## Dependence of the lattice parameter b of Hf (hcp) on the share of Hf replaced by Zr

To find the share of Hf replaced by Zr for which the lattice parameter b of Hf (hcp) is 5.4963 Å (within 0.0007 Å), I ran a series of PET-OMAD-S calculations in UPET 0.3.1. Only 0, 25, 50, 75 and 100 % can be used as settings.

The first run, at 75 %, gives 5.5098 Å. This is above the target, and a single run does not show which way to go, so I made a second run at 25 %. It gives 5.4965 Å. This is within the tolerance of the target, so I stopped the search here.